Using UPET 0.3.1 with PET-OMat-S, we go through 11 crystals of space group R3m, one at a time, to find a Debye temperature of 192.8 K within 20.0 K. Here is the mean nearest-neighbour distance of each candidate, as found in earlier calculations.

\begin{tabular}{lr}
\hline
candidate & mean nearest-neighbour distance (Å) \\
\hline
Al2Ga2SbAs3 & 2.52 \\
Cd3Hg2SeS4 & 2.59 \\
Al4CdAs4S & 2.46 \\
ZrCrCN & 2.17 \\
TiCrCN & 2.06 \\
GeTe & 2.84 \\
HfCrCN & 2.16 \\
Al5BiSb4 & 2.70 \\
GaIn6SbAs6 & 2.65 \\
Sc2Al2InN5 & 2.16 \\
In8SbAs2P5 & 2.61 \\
\hline
\end{tabular}

Earlier results give us a hint for crystals of space group R3m. Those whose mean nearest-neighbour distance is larger mostly have a Debye temperature that is lower, so we pick candidates with that in mind. The first candidate is TiCrCN, with a Debye temperature of 678.8 K. We need to come down, so we try a larger mean nearest-neighbour distance: GaIn6SbAs6 at 2.65 Å, which gives 236.4 K. Linear estimate from the last two results: a mean nearest-neighbour distance of about 2.71 Å. The nearest remaining candidate is Al5BiSb4, with 2.70 Å, and it gives 259.1 K. The rule of thumb does not hold for Al5BiSb4, whose result moved away from the target. Other factors besides the mean nearest-neighbour distance matter, so we carry on. With the result above the target, the next choice is GeTe, which has a larger mean nearest-neighbour distance of 2.84 Å. Its result is 197.0 K. This crystal is the one we were looking for, and the search stops here.